We searched for the biaxial strain in the (001) plane that brings the minimum direct gap of ZrO2 (P2_1/c) to 4.15 eV within 0.01 eV, using r2SCAN in VASP. These calculations use structures relaxed with PBE. Runs are available only at 0, +0.75, +1.5 and +2.25 %.

Starting at +1.5 %, we obtain 4.11 eV.

Since the value is too low and one run leaves the direction open, we test +0.75 % and get 4.15 eV. That matches 4.15 eV within tolerance, so the search stops here, after two runs.